## Target mean nearest-neighbour distance of Ga7InSe8 (P3m1): scan over biaxial strain in the (0001) plane

Calculations with MACE-MPA-0+D3(BJ) in MACE 0.3.16 were run for Ga7InSe8 (P3m1) to find the biaxial strain in the (0001) plane giving a mean nearest-neighbour distance of 2.445 Å, within 0.002 Å. Runs were limited to -4.5, -3, -1.5 and 0 %, and the answer was sought among these settings only.

We started at -1.5 %, which gave 2.469 Å. Because stretching a crystal usually moves its atoms apart, a value that was too high pointed towards -3 %. The run at -3 % gave 2.457 Å. A linear estimate from the last two runs put the target at about -4.5 %, so we ran at -4.5 %, the closest setting available. It gave 2.446 Å. That result was close enough to 2.445 Å, so the search stopped after three runs.